**Screening crystals of space group P2_13 by volume per atom**

We look for a crystal with a volume per atom of 21.6 Å³, within 0.3 Å³. There are 11 crystals of space group P2_13 to choose from. Each candidate is calculated on its own, with PBEsol in GPAW. The table below lists the known mean atomic mass of each candidate.

```
candidate  mean atomic mass (u)
BaPtBi                      180
PtBiSe                      161
ZrSO                         46
OsSi                        109
IrSbTe                      147
PtSi                        112
MnPb                        131
NiBiSe                      116
PdBiSe                      131
RhGe                         88
GeO2                         35
```

Among crystals of space group P2_13, the volume per atom is mostly larger where the mean atomic mass is higher. This is known from earlier results. We choose candidates with it in mind. For MnPb, the first candidate, the volume per atom is 19.2 Å³. The value is below the target. So the next crystal should have a higher mean atomic mass. IrSbTe has 147 u, and it gives 21.7 Å³. This value is close enough to 21.6 Å³. We have found our crystal.